# Zr3WMo2N6 (P3m1): volume per atom against pressure

The target is a volume per atom of 11.094 Å³ for Zr3WMo2N6 (P3m1), within 0.030 Å³. The setting to vary is the pressure. Each run uses PBE in VASP. We can run the calculation at 0, 5, 10, 15 and 20 GPa only.

The calculation at 0 GPa comes first. It gives 11.277 Å³. At this point the value is too high. The next setting follows from a known fact: pressure lowers the volume per atom. So we take 5 GPa. This gives 11.081 Å³. This meets the target 11.094 Å³. No further runs are needed.